## A wanted volume per atom for Ga6In2Te3Se5 (P3m1) by adjusting the pressure

The question is which pressure gives Ga6In2Te3Se5 (P3m1) a volume per atom of 27.44 Å³, with a tolerance of 0.08 Å³. SevenNet-l3i5+D3(BJ) calculations in SevenNet 0.13.0 settle it. Runs are restricted to 0, 0.5, 1 and 2 GPa, and the search is confined to these settings.

The search begins at 0 GPa, with a result of 28.07 Å³. It is known that pressure lowers the volume per atom. Because the current value is too high, the next run used 0.5 GPa and obtained 27.60 Å³. Still short of the target in the right direction, the search continues at 1 GPa. It gives 27.19 Å³. No available setting meets the tolerance. The target of 27.44 Å³ falls between the results of the adjacent settings 0.5 GPa and 1 GPa, with 0.5 GPa the closer at 27.60 Å³. By linear interpolation the target would be reached at about 0.70 GPa.